The question addressed is at which biaxial strain in the (0001) plane the in-plane stress of VPtSe2S2 (P-3m1) reaches -0.911 GPa, within 0.200 GPa. This is answered by PBE+D3(BJ) calculations in VASP. Calculations can be carried out only at the following settings: -1.6, -0.8, +0.8 and +1.6 %.

A first run was made at -1.6 %, giving -1.911 GPa. It is known that more stretching needs more tensile stress. As the current value is too low, +0.8 % is chosen for the next run, and a value of 1.057 GPa is obtained. According to a straight line through the last two points, the target lies at about -0.79 %. A run at the nearest setting, -0.8 %, yielded -0.937 GPa. The result lies within the tolerance of the target, and no further runs are made. In total, three runs were required.